## Screening crystals of three elements for one particular shear modulus

Which of 9 crystals of three elements has a shear modulus of 42 GPa, within 1 GPa? The shear modulus is calculated with PBEsol+D3(BJ) in SIESTA, one candidate at a time.

Each candidate's mean nearest-neighbour distance is already known from past calculations. The table gathers them in one place.

```
candidate	mean nearest-neighbour distance (Å)
AlGa2As3 (P3m1)	2.4424
Zn4Te3Se (P-43m)	2.5305
Al3P2N (P3m1)	2.1270
NaCdF3 (cubic perovskite)	2.3498
LiCuS (half-Heusler)	2.3453
Mg3ZnO4 (P-43m)	1.9749
Cd4HgSe5 (I-4m2)	2.6301
GaInTe2 (R3m)	2.6722
NaLi3O2 (Pn-3m)	2.1069
```

Among crystals of three elements, a larger mean nearest-neighbour distance usually goes with a lower shear modulus. The search uses this as a guide.

1. First up is LiCuS, with a result of 47 GPa.
2. That is too high, so the next candidate should have a larger mean nearest-neighbour distance. The choice is AlGa2As3, whose mean nearest-neighbour distance is 2.4424 Å. It gives 42 GPa.

This crystal matches 42 GPa closely enough. The search is over.